### Screening crystals of four elements for a target mean nearest-neighbour distance

The aim is to identify which of 12 crystals of four elements has a mean nearest-neighbour distance of 2.7538 Å, within 0.0700 Å. The mean nearest-neighbour distance is calculated for one candidate at a time, using HSE06+D3 in VASP 6.6.1. The known values of mean atomic mass for the candidates are given below.

```
candidate          mean atomic mass (u)
Y2Bi2Te3S3 (Pm)                     107
H2C4SN (P2_1/c)                      12
SnH9C3Br (P2_1/m)                    17
H4CSN2 (P-42_1m)                     10
AgCSN (P2_1/m)                       41
Bi4TeSe3S2 (Cm)                     126
FeSn2C6N6 (P-3)                      30
AlSiPS (P3m1)                        30
Bi6Te3Se4S2 (Cm)                    134
Al2Bi2Te3S3 (Pm)                     95
H4SeCN2 (P2_1/c)                     15
H5C5SN3 (P-1)                        10
```

Among crystals of four elements, a higher mean atomic mass has mostly been found together with a larger mean nearest-neighbour distance in earlier results, and the search is directed accordingly.

1. AgCSN is taken as the first candidate. The calculated mean nearest-neighbour distance is 1.6080 Å.
2. Since the result falls short of the target, the next candidate should have a higher mean atomic mass. Y2Bi2Te3S3, at 107 u, is selected and yields 2.7922 Å.

This is the crystal that was sought, and the search concludes here.